**Finding a crystal of chosen electron affinity among films that contain sodium**

This brief searches 11 films that contain sodium for an electron affinity of 0.694 eV within 0.100 eV. Candidates are calculated one by one with SCAN in VASP 6.6.1. Before the calculations, the structures were relaxed using PBEsol.

Below is the band gap of each candidate, taken from earlier calculations.

| candidate | crystal structure | film | band gap (eV) |
|---|---|---|---|
| Na4H2ICl(11-20) | – | 7 Å, I at the surface | 3.9 |
| RbNaLi2O2(100) | Pmn2_1 | 5.2 Å | 1.7 |
| NaLiSb2Se4(010) | Cm | 8.6 Å | 0.4 |
| NaCl(001) | rock salt | 5.6 Å | 5.9 |
| Na2SO4(001) | Fddd | 15.4 Å | 5.6 |
| Na2HCl(11-20) | – | 7 Å, Cl at the surface | 3.9 |
| Na2Zn2S3(010) | P2_1/c | 7.1 Å | 2.9 |
| NaF(001) | rock salt | 9.3 Å | 6.6 |
| NaSbTeSe(11-20) | R3m | 8.4 Å | 1.1 |
| Na2ZnGeO4(110) | C222_1 | 10.9 Å | 3.2 |
| NaBS2(110) | P2_1/c | 8.5 Å | 2.4 |

In films that contain sodium, as earlier results show, a smaller electron affinity mostly accompanies a larger band gap. The search uses this as a guide.

1. The search starts with Na2SO4(001), which gives 1.831 eV.
2. The last result is too high, so a crystal with a larger band gap comes next: NaF(001), at 6.6 eV. It gives 0.683 eV.

The search ends with this crystal, which meets the target after two runs.